Searching crystals that contain tin for a chosen elastic constant C12

The target is an elastic constant C12 of 57.8 GPa, with a tolerance of 2.0 GPa. There are 10 crystals that contain tin to choose from. We calculate them one at a time, with PET-OMat-S in UPET 0.3.1. Before we start, let us look at what is known. Earlier calculations provide the volume per atom of each candidate. The table lists them.

| candidate | volume per atom (Å³) |
|---|---|
| Cu2SiSnP4 (I-4) | 19.74 |
| TiCo6Si3Sn3 (P3m1) | 13.93 |
| Ba2TiSnO6 (P4mm) | 14.11 |
| Si3Sn3P8 (P-6) | 25.57 |
| AuPd5Sn6 (P-3m1) | 21.17 |
| TaSi5SnC5 (P3) | 12.37 |
| Si3SnC4 (P3m1) | 11.90 |
| HfSn5N8 (I-4) | 15.59 |
| Al2Sn (P6_222) | 21.34 |
| Mg2CdSn (F-43m) | 23.81 |

Here is a useful pattern from earlier results. Among crystals that contain tin, the elastic constant C12 is mostly lower when the volume per atom is larger. This guides the search.

We start with AuPd5Sn6. The calculation gives 84.9 GPa. The target is lower than this. We move to a crystal with a larger volume per atom. That is Si3Sn3P8, at 25.57 Å³. The result is 42.9 GPa. A linear estimate from the last two results places the target near a volume per atom of 24.01 Å³. The closest remaining candidate is Mg2CdSn, at 23.81 Å³, giving 46.2 GPa. This falls short of the target. Next we look for a smaller volume per atom. We take Al2Sn, whose volume per atom is 21.34 Å³. It yields 52.0 GPa. After four runs, the search has not found the crystal it was looking for. The search rule and the results so far both point to a volume per atom between 21.17 Å³ and 21.34 Å³. We checked the remaining candidates against this range. None of them falls inside it. For comparison, the closest result was 52.0 GPa, for Al2Sn.